For Si3N4 (P6_3/m), we want to find the biaxial strain in the (0001) plane at which the volume per atom comes to 10.281 Å³, within 0.030 Å³. We answer this with calculations using PBEsol in VASP. Before we look for an answer, keep in mind that calculations can only be run at a fixed set of settings, namely -1.6, -0.8, 0, +0.8 and +1.6 %.

The first run, at 0 %, gives 10.475 Å³.

At this point the result is too high. Here a basic fact helps us: stretching a crystal usually gives it more volume. Following it, we choose -1.6 % for the next run and obtain 10.219 Å³.

The results at -1.6 % and 0 % lie on either side of the target. A setting between them, -0.8 %, is the natural next choice. It gives 10.345 Å³.

Between -1.6 % and -0.8 % there is no further setting to try, and the target of 10.281 Å³ falls between their results. Since neither lies within the tolerance, no setting matches. Of the two, -1.6 % comes closest, giving 10.219 Å³. Joining the two results by a straight line, we would reach the target at about -1.21 %.